We want the mean nearest-neighbour distance of Hf2Nb3 (Fmmm) to come to 2.8287 Å, give or take 0.0005 Å, and we look for the biaxial strain in the (100) plane that does this. Each run is a PET-OMat-S calculation in UPET. Our choice is restricted to -0.75, 0, +0.75 and +1.5 %, because these are the only settings at which a run can be done.

The first run, at +0.75 %, gives 2.8338 Å. The value so far is too high. Since stretching a crystal usually moves its atoms apart, the next run uses 0 %, which gives 2.8302 Å.

The direction was right, the step too short. At -0.75 %, further on, the result is 2.8287 Å. This matches the target of 2.8287 Å within the tolerance, so the search stops after three runs.